The question is at which biaxial strain in the (001) plane the mean nearest-neighbour distance of BaHf2PbO6 (P4/mmm) reaches 2.1954 Å, to within 0.0020 Å. We answer it by calculation with LDA in Quantum ESPRESSO. We should keep in mind that runs can only be made at the following settings: -3, -2, -1 and 0 %.

A first run at 0 % yields 2.2062 Å.

The value so far is too high. Since stretching a crystal usually moves its atoms apart, the next setting should lie on the side this indicates, and so we take -2 %, which gives 2.1794 Å.

A linear estimate from the last two runs puts the target at roughly -0.8 %. The nearest setting is -1 %, which gives 2.1952 Å.

This result is within the tolerance, so the search is finished.